The aim is to find the pressure at which the density of AlPO4 (I-4) reaches 2.871 g/cm³, within 0.050 g/cm³. Calculations with PBEsol in VASP 6.6.1 answer this. Runs were possible only at the settings 0, 4, 8 and 12 GPa.

Run one is at 0 GPa, with a result of 2.140 g/cm³. The value obtained so far is too low. Since pressure raises the density, the search moves to 4 GPa. This run gives 2.561 g/cm³. A linear estimate from the last two points puts the target near 6.9 GPa. We run at 8 GPa, the closest setting available. The result is 2.905 g/cm³. The tolerance is met, and the search stops after three runs.